Question: which of 14 crystals that contain nitrogen has a minimum direct gap of 2.34 eV, within 0.20 eV? The minimum direct gap is calculated with PBE in PySCF 2.15.1, one candidate at a time. All crystal structures had been relaxed with another method, PBEsol, before these runs. Below, the mean atomic mass of each candidate, known in advance.

```
candidate,structure,mean atomic mass (u)
Zr3N4,Fd-3m,47
ScB3N4,P-43m,17
Si3N4,P6_3/m,20
Sn3N4,P6_3/m,59
Ga3AlN4,Pm,37
Ga3InN4,P3m1,48
Ca3BiN,Pm-3m,69
GaN,wurtzite,42
AlBN2,P3m1,16
AlGa3In2N6,P3m1,46
YInN2,P-4m2,58
InAlN2,Pmn2_1,42
Li6Br3N,Fm-3m,30
YGaInN3,P3m1,53
```

Among crystals that contain nitrogen, those whose mean atomic mass is higher have mostly shown a smaller minimum direct gap in earlier results. The search uses this as a guide.

Starting with Sn3N4, the calculated minimum direct gap is 0.29 eV. Since the result falls short of the target, the next candidate is chosen with a lower mean atomic mass. This is Ga3AlN4, with a mean atomic mass of 37 u, and its calculation yields 2.42 eV. This crystal fits the target, so the search stops here.